## The pressure required for a chosen volume per atom in RbCl (rock salt)

The volume per atom of RbCl (rock salt) depends on the pressure. We seek the setting that gives 35.55 Å³, within 0.20 Å³, using calculations with PBE in CP2K. The admissible settings for a run are 0, 0.5, 1 and 1.5 GPa. No other values can be treated.

Starting at 0 GPa, we obtain 37.82 Å³. Because pressure lowers the volume per atom, a result that is too high tells us on which side of the current setting to look. The next run uses 0.5 GPa and yields 36.63 Å³. Drawing a straight line through the two most recent points, we expect the target at roughly 0.95 GPa. The closest setting we can use is 1 GPa. It gives 35.61 Å³. The result therefore meets the target within the tolerance. In total, three runs were needed.